**A search through crystals of two elements for a wanted value of elastic constant C33**

Calculations with PET-OMat-S in UPET, one candidate at a time, are used to find which of 12 crystals of two elements has an elastic constant C33 of 55 GPa, within 10 GPa.

Earlier calculations give the mean nearest-neighbour distance of each candidate, listed in the table below.

| candidate | structure | mean nearest-neighbour distance (Å) |
|---|---|---|
| ZnAl4 | R-3m | 2.820 |
| MnCo7 | P4/mmm | 2.474 |
| PtSn | NiAs type | 2.763 |
| KMg7 | P-6m2 | 3.263 |
| Co6Ir | R-3 | 2.491 |
| Nb2Ru3 | R-3m | 2.741 |
| CrSi2 | P6_422 | 2.471 |
| CoNi2 | P-3m1 | 2.471 |
| PbS | rock salt | 3.002 |
| CoCu2 | CdI2 type | 2.511 |
| TaAs | WC type | 2.633 |
| CuIr | WC type | 2.671 |

For crystals of two elements, earlier results suggest that the elastic constant C33 tends to be lower when the mean nearest-neighbour distance is larger. We let this guide the search.

Our first choice is PbS, which gives 70 GPa.

Since the value is too high, we look for a larger mean nearest-neighbour distance. KMg7, at 3.263 Å, gives 48 GPa.

We have found the crystal we were looking for, which ends the search.